### Screening crystals that contain vanadium by formation energy

Our target is a formation energy of −0.663 eV/atom, with a tolerance of 0.040 eV/atom, somewhere among 12 crystals that contain vanadium. We calculate the candidates one by one with revTPSS in VASP. We start from the mean nearest-neighbour distance of the candidates, taken from earlier calculations and collected in the table below.

```
candidate          mean nearest-neighbour distance (Å)
VMo3Si4Ge4 (Imm2)                                 2.61
TaVN2 (P-6m2)                                     2.13
Ti2VWSi4 (Pmmm)                                   2.51
Ti2VSi4Ge2 (C222)                                 2.54
Ti2VMoSi4 (Pmmm)                                  2.52
VCu3S4 (P-43m)                                    2.25
Ti2TaVSi4 (Pmmm)                                  2.54
VW3Si4Ge4 (Imm2)                                  2.60
V3Pd2 (I4/mmm)                                    2.56
Li2TaVO6 (R-3)                                    1.92
HfTa2NbV2C4 (Pm)                                  2.14
VCd2SbAs4 (Pmm2)                                  2.50
```

Among crystals that contain vanadium, a larger mean nearest-neighbour distance has mostly gone with a higher formation energy in earlier results, and the search uses this to choose the next candidate.

1. The first candidate is VMo3Si4Ge4, and its formation energy comes out as −0.457 eV/atom.
2. The target lies below this result, so the search continues with Ti2VSi4Ge2, which has a smaller mean nearest-neighbour distance of 2.54 Å. It yields −0.616 eV/atom.
3. Drawing a straight line through the last two results, we expect the target near a mean nearest-neighbour distance of 2.52 Å. The closest remaining candidate is Ti2VMoSi4 at 2.52 Å, which gives −0.498 eV/atom.
4. With Ti2VMoSi4, the value moved away from the target instead of toward it. The mean nearest-neighbour distance alone does not decide the outcome, and we continue. Since the value is too high, we pick VCd2SbAs4, whose mean nearest-neighbour distance is smaller at 2.50 Å. The calculation gives 0.134 eV/atom.
5. The result for VCd2SbAs4 moved away from the target, against the rule of thumb, so the mean nearest-neighbour distance is not all that counts. The search goes on. Since the value is too high, we pick VCu3S4, whose mean nearest-neighbour distance is smaller at 2.25 Å. The calculation gives −0.504 eV/atom.
6. Fitting a straight line to the last two results places the target at a mean nearest-neighbour distance of about 2.19 Å. HfTa2NbV2C4, at 2.14 Å, is the closest of those left, and its result is −0.639 eV/atom.

The result for HfTa2NbV2C4, −0.639 eV/atom, lies within the tolerance, so we stop here. It took six runs to reach −0.663 eV/atom.